### The biaxial strain in the (0001) plane at which MgCdTe2 (P3m1) attains a chosen minimum direct gap

We ask at which biaxial strain in the (0001) plane the minimum direct gap of MgCdTe2 (P3m1) reaches 1.306 eV, within 0.002 eV, and answer this with PBEsol calculations in VASP. Runs are available at -1.6, -0.8, 0, +0.8 and +1.6 % and at no other settings.

A first run at 0 % returns 1.285 eV. This is too low. We needed a second point to see which direction helps and chose −1.6 %, which gives 1.305 eV. The result falls within the tolerance, so this setting is the one we keep.